A density of states near the Fermi level of 0.931 states/eV per atom, within 0.040 states/eV per atom, is the target for a search among 14 crystals that contain ruthenium. The calculations use PBEsol in Quantum ESPRESSO 7.5, one candidate after another.

The mean nearest-neighbour distance of each candidate is known from earlier calculations and is listed below.

| candidate | mean nearest-neighbour distance (Å) |
|---|---|
| Sr2TaRuO6 (P4/mmm) | 2.11 |
| Al3NiRu2 (P-3m1) | 2.52 |
| AgIrRu2 (C2/m) | 2.64 |
| NbRu (P4/mmm) | 2.73 |
| YRu2Si2 (I4/mmm) | 2.51 |
| NaScRu2O6 (I-42m) | 2.00 |
| NbRu3 (Cu3Au type) | 2.72 |
| YVRu2 (P4/mmm) | 2.67 |
| IrRu3 (Pmm2) | 2.64 |
| Hf2VRu3Si3 (Amm2) | 2.50 |
| CrRuB8 (P2/m) | 1.80 |
| Co2RhRu (P4/mmm) | 2.55 |
| Ti2CuRu (P4/mmm) | 2.63 |
| HfRu3 (Cu3Au type) | 2.76 |

The search is guided by a trend seen in earlier results for crystals that contain ruthenium: where the mean nearest-neighbour distance is larger, the density of states near the Fermi level is mostly higher as well.

First comes Sr2TaRuO6. Its density of states near the Fermi level is 0.273 states/eV per atom. To raise the result, a crystal with a larger mean nearest-neighbour distance is taken: Ti2CuRu (2.63 Å). Its result is 0.949 states/eV per atom. Ti2CuRu meets the target with 0.949 states/eV per atom, after two runs.